The aim is to find which of 10 crystals of space group P3m1 that contain sulfur has a minimum direct gap of 1.33 eV, within 0.03 eV, calculating one candidate at a time with PBE+D3(BJ) in GPAW 26.7.0.

Listed here is volume per atom for the candidates, as found in earlier calculations.

```
candidate   volume per atom (Å³)
Mo2TeS3                   18.713
ZrHfSe3S                  23.603
HfSn3Se6S2                24.522
Hf3Se2S4                  22.428
Hf5Se8S2                  23.671
Mo2SeS3                   17.821
Cd2SeS                    26.663
ZrHf3Se4S4                22.971
Zn2TeS                    23.596
Mo4SeS7                   17.540
```

For crystals of space group P3m1 that contain sulfur, earlier results indicate that minimum direct gap mostly falls where volume per atom is larger. The search uses this to pick candidates. Starting with Cd2SeS, the calculation gives 0.76 eV. Too low. Next is Hf3Se2S4, whose volume per atom of 22.428 Å³ is smaller, with a result of 1.32 eV. With this result the crystal that was looked for has been found.